For Ge2PBr (single layer), I searched for the biaxial strain in its plane that sets its film height to 8.283 Å, within 0.010 Å, using LDA in CP2K 2026.2. I could only run the calculations at -2, -1, 0, +1 and +2 %, so the answer has to come from those settings.

My first run, at -2 %, gives 8.494 Å. At the edge of the available range, the first setting gives a value above the target. The search is thus restricted to one side. Setting 0 % is tried next and yields 8.377 Å. Fitting a straight line to the last two runs points to about +1.6 %. The nearest setting, +2 %, gives 8.278 Å. This falls within the tolerance, and I stopped there.